At what pressure does FeB4 (Pnnm) reach a lattice parameter a of 4.4817 Å, within 0.0030 Å? I worked it out with r2SCAN calculations in VASP 6.6.1. I can only run the calculations at 0, 2.5, 5, 7.5 and 10 GPa, so the answer has to come from one of those settings.

First I tried 2.5 GPa. That gives 4.4960 Å. At this point the value is too high. Since pressure usually shortens the lattice parameters, I moved to 7.5 GPa, which gave 4.4639 Å.

Fitting a straight line to the last two points puts the target near 4.7 GPa, so I ran the closest available setting, 5 GPa, and got 4.4797 Å. That falls inside the tolerance, and the search took three runs in total.